Target: a lattice parameter a of 13.273 Å for In4SiO8 (C2/m), within 0.030 Å, set by pressure. Runs use MACE-MPA-0 in MACE 0.3.16. The choice of setting is restricted to 0, 1.5, 3 and 4.5 GPa.

A first run at 0 GPa yields 13.601 Å. Because pressure usually shortens the lattice parameters, a value that is too high calls for a move to 3 GPa. That setting gives 13.257 Å. The target 13.273 Å is met within the tolerance, which ends the search after two runs. Between the runs, interpolation gives 13.273 Å at about 2.86 GPa.